Search over biaxial strain in the (0001) plane for a chosen volume per atom of FeNi3 (R-3m)

Runs with PBEsol in VASP 6.6.1 are used to find the biaxial strain in the (0001) plane at which FeNi3 (R-3m) reaches a volume per atom of 10.26 Å³. A deviation of up to 0.03 Å³ is accepted. Calculations are available only at -2, -1, 0, +1 and +2 %.

A first calculation at 0 % yields 10.57 Å³. A result that is too high calls for a change of setting. The change is chosen because stretching a crystal usually gives it more volume. -2 % is taken next. It yields 10.25 Å³. The tolerance is met. The search took two runs in total.